Target strain normal to the plane for MnTe (zinc blende): search over biaxial strain in the (111) plane

At which biaxial strain in the (111) plane does the strain normal to the plane of MnTe (zinc blende) come to -1.5 %, within 0.2 %? Calculations with PBEsol in CP2K are used to answer this. Runs can be performed at -1.5, -0.75, +0.75 and +1.5 %, and at no other setting.

Run 1 is made at -0.75 % and gives 0.8 %. It is known that a crystal that is stretched in a plane usually gets thinner across it. As the value was too high, the search moved to +0.75 %, and the result was -0.8 %. A straight line through the last two runs reaches the target at about +1.41 %. The nearest available setting is +1.5 %, which gives -1.6 %. The result agrees with the target of -1.5 % within the tolerance, so no further runs were made.